Matching a desired longitudinal speed of sound among crystals of two elements

Which of 12 crystals of two elements has a longitudinal speed of sound of 7.87 km/s, within 0.20 km/s? To find out, the longitudinal speed of sound is calculated with PBEsol in CP2K, one candidate at a time. Each candidate's mean nearest-neighbour distance has been calculated before, and those values are collected below.

```
candidate          mean nearest-neighbour distance (Å)
SrCl2 (fluorite)                                 3.014
WSe3 (ReO3 type)                                 2.449
Ta2S5 (Cmmm)                                     2.370
WO3 (ReO3 type)                                  1.893
GeTe (NiAs type)                                 3.018
WO3 (P6/mmm)                                     1.895
FeSe2 (Pnnm)                                     2.348
AuSn (P4/mmm)                                    3.051
BAs (zinc blende)                                2.077
PdSn2 (fluorite)                                 2.838
InN (zinc blende)                                2.173
SiGe9 (I-4m2)                                    2.473
```

Among crystals of two elements, the mean nearest-neighbour distance and the longitudinal speed of sound tend to move in opposite directions in earlier results, so a larger mean nearest-neighbour distance points to a lower longitudinal speed of sound. This helps decide where to look.

The calculation begins with FeSe2 and returns 6.07 km/s. Being too low, the result points towards a smaller mean nearest-neighbour distance, so WO3 (ReO3 type) is tried next. Its mean nearest-neighbour distance is 1.893 Å, and it yields 7.77 km/s. This result is close enough to the target of 7.87 km/s, which makes this crystal the one sought.